**Biaxial strain in the (001) plane needed for WMoS4 (Pm) to reach a target effective hole mass**

For WMoS4 (Pm), the biaxial strain in the (001) plane was sought at which the effective hole mass equalled 0.708 mₑ to within 0.005 mₑ. All runs used PBE+D3(BJ) in VASP 6.6.1. Runs were restricted to -1, -0.5, 0, +0.5 and +1 %.

At 0 %, the initial run yielded 0.669 mₑ. This was too low. With only one run, the direction was not yet known, so a second run was made at +0.5 %. It gave 0.648 mₑ. A straight line through the last two runs reached the target at about -0.93 %. The nearest available setting was -1 %, which gave 0.717 mₑ. With the target between the values at -1 % and 0 %, -0.5 % was chosen next, giving 0.692 mₑ. The search ended without a match. -1 % and -0.5 % were adjacent settings whose results bracketed 0.708 mₑ, yet both fell outside the tolerance. -1 % came closest at 0.717 mₑ, and a straight line between the two results reached the target at roughly -0.82 %.